**Matching a target band gap within a set of crystals that contain magnesium**

The aim of this numerical experiment is to find, among 12 crystals that contain magnesium, one whose band gap is 2.88 eV within 0.10 eV. The band gap is calculated with PBE in VASP 6.6.1, one candidate at a time. The table below gives, for each candidate, the formation energy obtained in earlier calculations.

| candidate | structure | formation energy (eV/atom) |
|---|---|---|
| MgZn2HgSe4 | Pmm2 | -0.700 |
| MgZn5Bi4 | P-42m | 0.190 |
| Mg2ZnO3 | Immm | -2.256 |
| MgTa2O6 | P4_2/mnm | -2.885 |
| LiMg2Ag | Heusler | -0.218 |
| SrMgTeSe | R3m | -1.402 |
| MgZn4SeS4 | R3m | -0.870 |
| MgAl | R-3m | 0.029 |
| MgZn5O6 | Cm | -1.644 |
| Mg2SiSnP4 | C2 | -0.379 |
| Mg2PBr | R-3m | -0.945 |
| Mg2B | rutile | 0.377 |

Since earlier results for crystals that contain magnesium show a smaller band gap mostly accompanying a higher formation energy, this relation serves as a guide in the search. For MgZn5Bi4, with which the search opens, the result is 0.00 eV. Since the result lies below the target, we turn to a crystal with a lower formation energy, namely MgTa2O6 at -2.885 eV/atom. It gives 2.86 eV. This lies within the tolerance around the target of 2.88 eV, so this crystal is the one sought, found after two runs.